For Ta3NbO10 (Amm2), I searched for the strain along [100] under uniaxial stress that gives a band gap of 3.163 eV, within 0.005 eV. The runs used r2SCAN+SOC in the unnamed code. The structures were not relaxed with the method used here. That step was done with PBEsol. The runs are limited to 0, +0.5, +1 and +1.5 %.

At +1.5 %, the first result is 3.099 eV. My first run sat at the very end of the available settings. Its value came out too low. So the search can only move in one direction. I ran +1 % next. The result is 3.131 eV.

The linear estimate from the last two runs is about +0.50 %. I used +0.5 %, the closest setting, and got 3.164 eV. That is within the tolerance, so the search stops here.

Below are all the runs I just described, in the order they were made.

| strain (%) | band gap (eV) |
|---|---|
| 1.5 | 3.099 |
| 1 | 3.131 |
| 0.5 | 3.164 |